Target: a strain normal to the plane of -1.364 % for Li3CuO3 (P4_2/mnm), within 0.300 %. I vary the biaxial strain in the (001) plane and calculate with PET-OMat-S+D3(BJ), using UPET. The available settings are -3, -1.5, +1.5 and +3 %, and nothing in between.

Starting point -3 %. Result: 3.150 %.

Current result: too high. Because a crystal that is stretched in a plane usually gets thinner across it, the next setting is +1.5 %. It gives -1.261 %. This is close enough to -1.364 %. The search ends after two runs.